Using VASP 6.6.1 with MS2, we calculate the band gap of one candidate at a time until one of the 14 crystals of space group Cm comes within 0.1 eV of 1.8 eV. The crystal structures were relaxed beforehand with a different method, PBEsol.

The mean atomic mass of all candidates is known beforehand and is given in the table.

```
candidate,mean atomic mass (u)
WMoSi3Ge,73
Al6SbAs3P2,48
AlInO3,38
Sc2GaIn2N5,46
ScAlGa2O6,31
MoTeN3F3,40
HfCrAs4,88
Sc2AlIn2N5,42
MgVSbO6,33
TaW2Mo2,148
GaInN2,53
Al2GaInO6,33
GaInAs2,84
GePb4C,152
```

Among crystals of space group Cm, a higher mean atomic mass has mostly gone with a smaller band gap in earlier results. This tells us where to look first.

Our first calculation is for GePb4C, with a result of 0.0 eV. Too low. We therefore choose HfCrAs4, with a lower mean atomic mass of 88 u, and obtain 0.0 eV. Since we are below the target, we move to a lower mean atomic mass. The candidate is ScAlGa2O6 (31 u), and it gives 3.3 eV. A straight line through the last two results puts the target at a mean atomic mass of about 57 u. Of the candidates left, GaInN2 comes nearest, with 53 u, and it gives 0.6 eV. A linear estimate from the last two results points to a mean atomic mass near 43 u. The closest remaining candidate is Sc2AlIn2N5 (42 u), which gives 2.2 eV. Drawing a straight line through the two latest results, we expect the target at a mean atomic mass of about 45 u. We take Sc2GaIn2N5, at 46 u, and obtain 1.8 eV. This crystal meets the target of 1.8 eV within the tolerance, so it is the one we were looking for. The search took six runs.